Searching crystals with the spinel structure for a target minimum optical phonon frequency

The aim is to identify one of 11 crystals with the spinel structure with a minimum optical phonon frequency of 49.4 cm⁻¹, accurate to 5.0 cm⁻¹, and PBE calculations in VASP are carried out candidate by candidate. The table below lists the mean nearest-neighbour distance of each candidate, taken from earlier calculations.

<table>
<tr><th>candidate</th><th>mean nearest-neighbour distance (Å)</th></tr>
<tr><td>Al2CdS4</td><td>2.458</td></tr>
<tr><td>HgAl2Se4</td><td>2.607</td></tr>
<tr><td>Na2MoO4</td><td>1.971</td></tr>
<tr><td>ZnAl2Se4</td><td>2.515</td></tr>
<tr><td>CdAl2O4</td><td>1.986</td></tr>
<tr><td>MgRh2O4</td><td>2.036</td></tr>
<tr><td>ZnAl2S4</td><td>2.374</td></tr>
<tr><td>Mg2ZrO4</td><td>2.026</td></tr>
<tr><td>Lu2ZnS4</td><td>2.483</td></tr>
<tr><td>ZnAl2O4</td><td>1.939</td></tr>
<tr><td>Al2HgS4</td><td>2.461</td></tr>
</table>

The choice of candidates was guided by earlier results for crystals with the spinel structure, in which a larger mean nearest-neighbour distance is mostly accompanied by a lower minimum optical phonon frequency.

The search starts with CdAl2O4, for which the calculation gives 135.0 cm⁻¹.

Too high a result leads next to Al2HgS4, whose mean nearest-neighbour distance of 2.461 Å is larger, and the calculation gives 64.8 cm⁻¹.

A straight line through the last two results puts the target at a mean nearest-neighbour distance of about 2.565 Å. Of the remaining candidates, HgAl2Se4 comes nearest with 2.607 Å, and it gives 49.8 cm⁻¹.

This value matches the target of 49.4 cm⁻¹ within the tolerance, so this crystal is the one sought.